Which of 11 crystals that contain arsenic has a minimum direct gap of 2.42 eV, within 0.07 eV? This is found by calculations with HSE06@PBE in GPAW, one candidate at a time. Before these calculations, the structures had been relaxed with PBE. The mean atomic mass is already known for each candidate. It is listed below.

| candidate | structure | mean atomic mass (u) |
|---|---|---|
| AlGa5As5P | P3m1 | 65 |
| RbCdGeAs2 | P-1 | 84 |
| Al3InAs2P2 | Pmm2 | 51 |
| Al4As3P | P3m1 | 45 |
| AgAsS2 | R-3m | 62 |
| Ga3SbAsP | Imm2 | 73 |
| Al2GaAsP2 | P3m1 | 43 |
| InHgAsS3 | Cc | 81 |
| BaCaLuAsO6 | P4_2/mmc | 52 |
| LiAsO2 | R-3m | 28 |
| MgSnAs2 | I-42d | 73 |

For crystals that contain arsenic, earlier results indicate that a higher mean atomic mass mostly goes with a smaller minimum direct gap. The candidates are chosen with this in mind.

The first candidate is AgAsS2. Its minimum direct gap comes out as 1.73 eV. Too low a value is found. Next comes Al3InAs2P2, whose mean atomic mass is lower, at 51 u. The result is 2.02 eV. The value is too low. The next candidate, Al4As3P, has a lower mean atomic mass (45 u). For it, 2.45 eV is obtained. The target of 2.42 eV is met by this crystal. The search stops here.